The target is an ionisation energy of 5.11 eV, within 0.20 eV. There are 14 films with (10-10) faces to choose from. Each is calculated in turn with HSE06 in VASP 6.6.1. These calculations start from structures relaxed with a different method, PBE. The band gap of every candidate is known from earlier calculations. We list them below.

```
candidate,crystal structure,film,band gap (eV)
CuI(10-10),wurtzite,14.9 Å,2.783
HgS(10-10),P6_3mc,7.4 Å,1.288
InSb(10-10),wurtzite,8.1 Å,1.253
Y2Sc4Al3N9(10-10),–,"8 Å, Y at the surface",1.120
Si5SnC6(10-10),P31m,14.3 Å,2.604
HfSiO4(10-10),P6_3mc,5.1 Å,6.068
MgO(10-10),P6_3/mmc,9.1 Å,4.453
InAs(10-10),wurtzite,15.1 Å,0.919
Rb2SnF6(10-10),P-3m1,10.7 Å,7.571
CdPbTe2(10-10),R-3m,7.8 Å,1.405
ZnSe(10-10),wurtzite,10.5 Å,2.698
ScAlN2(10-10),R-3m,4.4 Å,1.016
Si(10-10),R-3,"6.1 Å, H-capped",2.184
SiC(10-10),P6_3mc,"10.7 Å, H-capped",3.563
```

We choose candidates using a trend in earlier results for films with (10-10) faces. In these, the ionisation energy is mostly higher when the band gap is larger. For ZnSe(10-10), the first candidate, the calculated ionisation energy is 6.32 eV. The value exceeds the target. Y2Sc4Al3N9(10-10), whose band gap is smaller at 1.120 eV, is calculated next. It gives 3.53 eV. Joining the last two results by a straight line points to a band gap near 2.014 eV. Si(10-10) is nearest among those left, with 2.184 eV, and gives 5.46 eV. By a linear estimate, the target needs a band gap of about 1.991 eV. Among the remaining crystals, CdPbTe2(10-10) is closest at 1.405 eV. Its result is 5.34 eV. The result is above the target. The next choice is InSb(10-10), with a smaller band gap of 1.253 eV. It gives 4.98 eV. This crystal meets the target. The search took five runs.